Selecting one of the crystals that contain aluminium by its formation energy

The task is to find, among 15 crystals that contain aluminium, one with a formation energy of −0.869 eV/atom ± 0.100 eV/atom. Candidates are calculated one by one with PBEsol in VASP.

The mean nearest-neighbour distance of each candidate is known from earlier calculations. The table lists it.

| candidate | mean nearest-neighbour distance (Å) |
|---|---|
| Al4Ga4Sb6PN (I-42m) | 2.447 |
| Al2InBSb4 (P3m1) | 2.552 |
| YSc3AlN5 (Imm2) | 2.182 |
| Al2Ga2GeO8 (Cm) | 1.829 |
| AlGaIn3N5 (R3m) | 2.007 |
| Al3BN4 (Pm) | 1.745 |
| Al2In3Sb2P3 (Cm) | 2.485 |
| Al3Ga2BAs6 (P31m) | 2.294 |
| BaAlPO3F2 (P-62c) | 1.921 |
| Ti6AlSiC4 (P-6m2) | 2.202 |
| AlPO4 (P6_422) | 1.564 |
| LaAl4Bi3O12 (Im-3m) | 2.035 |
| Al3Sn (P6_3/mmc) | 2.905 |
| Y2ScAl3N6 (P3m1) | 1.996 |
| MgAl2Se4 (I-42m) | 2.437 |

Among crystals that contain aluminium, those with a larger mean nearest-neighbour distance mostly have a higher formation energy. Earlier results show this. The search uses it.

1. The first calculation, for Al3Sn, gives 0.129 eV/atom.
2. Since this exceeds the target, the search moves to a smaller mean nearest-neighbour distance. Al2In3Sb2P3 has 2.485 Å and gives −0.198 eV/atom.
3. A straight line through the last two results reaches the target at a mean nearest-neighbour distance near 1.623 Å. The closest candidate still left is AlPO4 (1.564 Å), which gives −2.720 eV/atom.
4. A linear estimate from the last two results gives a mean nearest-neighbour distance of about 2.240 Å. The nearest remaining candidate is Ti6AlSiC4, with 2.202 Å. Its result is −0.882 eV/atom.

This is the crystal sought. The search took four runs.